At what thickness of a film with (10-10) faces does the mean nearest-neighbour distance of WC (NiAs type) come to 2.1236 Å, within 0.0030 Å? This is answered by calculations with PBE, carried out in VASP 6.6.1. Calculations exist at 5.1, 7.6, 10.1 and 12.6 Å. Settings in between were not run.

Starting at 10.1 Å, the calculation gives 2.1654 Å. Since the value is too high and the direction is not yet known, a second run is made at 12.6 Å. The result is 2.1731 Å.

Since the result moved away from the target, a run is made at 7.6 Å instead. It gives 2.1523 Å. The direction was right, but the step was too short. The next run, at 5.1 Å, gives 2.1225 Å. The result is within the tolerance, so the search stops here.